Using MACE with MACE-MPA-0, the volume per atom is calculated for one of 12 crystals of three elements after another, until one comes within 0.400 Å³ of 8.738 Å³.

The mean atomic mass of each candidate is already known and listed below.

| candidate | structure | mean atomic mass (u) |
|---|---|---|
| GaCuS2 | P3m1 | 49.3 |
| CaFe2P2 | I4/mmm | 42.7 |
| MgSc2O4 | I4/mmm | 25.5 |
| Sc3Ga2N5 | C2/m | 34.4 |
| Mg4ZnO5 | C2/m | 24.3 |
| Si2Ge2C | R3m | 42.7 |
| Zr3HfN4 | P-6m2 | 63.5 |
| K2GeO3 | C2/c | 33.1 |
| VSiGe | P4mm | 50.6 |
| TiVB2 | P4/mmm | 30.1 |
| BaZrO3 | Imma | 55.3 |
| Si3GeO8 | Pmm2 | 23.7 |

In earlier results for crystals of three elements, the ones with a higher mean atomic mass mostly had a larger volume per atom as well. This serves as a guide for the search.

Starting with BaZrO3, the calculation gives 15.410 Å³.

That is too high, so the next candidate has a lower mean atomic mass: K2GeO3, with 33.1 u. It gives 20.071 Å³.

With K2GeO3, the result went the wrong way. The mean atomic mass alone does not decide the outcome, and the search carries on. To bring the value down, a crystal with a lower mean atomic mass is needed. Si3GeO8, with a mean atomic mass of 23.7 u, gives 8.490 Å³.

So this is the crystal in question, and the search stops after three runs.